At which biaxial strain in its plane does the band gap of GeSe (single layer) come to 0.955 eV, within 0.010 eV? We answer this with LDA calculations in GPAW. Calculations are available only at 0, +0.8, +1.6 and +3.2 %.

The first run, at 0 %, gives 0.817 eV. Because the first run, at the end of the range, produced a value below the target, the search continued on the only side left. The run at +1.6 % gave 0.955 eV. With this, the search for 0.955 eV is complete after two runs.